Looking among crystals of space group Cm that contain nitrogen for one with a given density

The search covers 11 crystals of space group Cm that contain nitrogen, looking for a density of 4.8 g/cm³ within 0.1 g/cm³, and each candidate is calculated individually with PBE in VASP.

The mean atomic mass is already known for every candidate and is listed below.

\begin{tabular}{lr}
\hline
candidate & mean atomic mass (u) \\
\hline
Al3B2N5 & 17 \\
Si5N & 26 \\
Al6N & 25 \\
Zr3AlN3 & 49 \\
NbSiN3 & 33 \\
Si4N & 25 \\
Ga2PN & 46 \\
ScAl3N3 & 24 \\
Sc3Al13N16 & 22 \\
Al4N3 & 21 \\
HfN & 96 \\
\hline
\end{tabular}

Since earlier results for crystals of space group Cm that contain nitrogen show that a higher mean atomic mass mostly comes with a higher density, that relation is used to decide which candidate to try. Al3B2N5 was calculated first and gives a density of 2.3 g/cm³. Being too low, this calls for a candidate with a mean atomic mass that is higher. Ga2PN, at 46 u, gives 4.8 g/cm³. This crystal fits the requirement, so no further candidates need to be checked.